This memo tracks a search on LiFe6Ge4 (R-3m). The biaxial strain in the (0001) plane is varied until the strain normal to the plane is 0.8 % within 0.1 %. All runs use PET-OMat-S in UPET. The run grid is fixed at -1.5, -0.75, +0.75 and +1.5 %. Points between these settings cannot be run.

Run 1 at +1.5 % gives -0.8 %.

The value so far is too low. Since a crystal that is stretched in a plane usually gets thinner across it, the next setting is +0.75 %. It gives -0.4 %.

A linear estimate puts the target near -1.50 %. The run at -1.5 %, the nearest available, gives 0.8 %.

This falls within the tolerance, and the search is done.